Electron affinity across single layers: a search for a target value

Among 10 single layers, we look for an electron affinity of 3.947 eV within 0.100 eV, computing each candidate with PBEsol in VASP. For each candidate, the band gap is known from earlier calculations. The table lists these values.

| candidate | band gap (eV) |
|---|---|
| SrIF | 4.52 |
| LiSbTeSe | 0.25 |
| InCl | 2.63 |
| ScSbI6 | 2.21 |
| KBiCl4 | 2.69 |
| CrSiTe3 | 0.36 |
| NiRuCl6 | 0.41 |
| NbS2I2 | 1.43 |
| BiSb3S6 | 0.65 |
| Zr2HfTiS8 | 0.63 |

Among single layers, a larger band gap has mostly gone together with a smaller electron affinity in earlier results, and the search makes use of this. For BiSb3S6, the first candidate, we obtain an electron affinity of 5.209 eV. To lower the result, we pick ScSbI6, whose band gap is larger at 2.21 eV. The calculation gives 3.890 eV. The result lies within the tolerance. We take this crystal as the answer and end the search.